Setting the shear strain between [001] and [110] for a target band gap in LiBr (rock salt)

For LiBr (rock salt), the goal is a band gap of 4.987 eV, with a tolerance of 0.009 eV. The setting to vary is the shear strain between [001] and [110], and each run is a PBEsol calculation in SIESTA. The available runs cover 0, +1.8, +3.6 and +5.4 % and nothing in between.

A first run at 0 % returns 5.039 eV. An extreme setting was tried first, and the result was too high. The settings on the far side of it do not exist, so the search turns to +3.6 %. This run gives 4.917 eV.

Treating the change between the last two runs as linear, we expect the target near +1.5 %. The run at +1.8 %, the nearest available, gives 4.982 eV. The value meets the target of 4.987 eV within the tolerance. The search is complete after three runs.